Target: a volume per atom of 34.879 Å³ ± 0.020 Å³ for PbTe (rock salt). Setting varied: strain along [001] under uniaxial stress. Method: PBE in GPAW. Runs are available only at -1.5, -1, -0.5 and 0 %.

Run 1 at 0 %: 35.199 Å³. The current value is too high, and stretching a crystal usually gives it more volume. This points to -0.5 % as the next setting. It gives 35.036 Å³.

A straight line through the last two runs reaches the target at about -0.98 %. The nearest available setting, -1 %, gives 34.877 Å³. The value falls inside the tolerance, and the search ends here.